Target: maximum zone-centre vibration frequency of GaSb (zinc blende) equal to 326.0 cm⁻¹, within 0.9 cm⁻¹. The share of Ga replaced by Al needed is found from PBEsol calculations in GPAW. Only the settings 0, 50, 75 and 100 % are available for calculation.

A first run at 0 % gives 219.2 cm⁻¹. The first run was made at an end of the available range and gave a value that was too low, so only settings on one side remain. 50 % was run next and gave 324.1 cm⁻¹. The value moved toward the target without reaching it. At 75 %, further along, 326.3 cm⁻¹ is obtained. The result lies within the tolerance of the target, so the search was ended after three runs.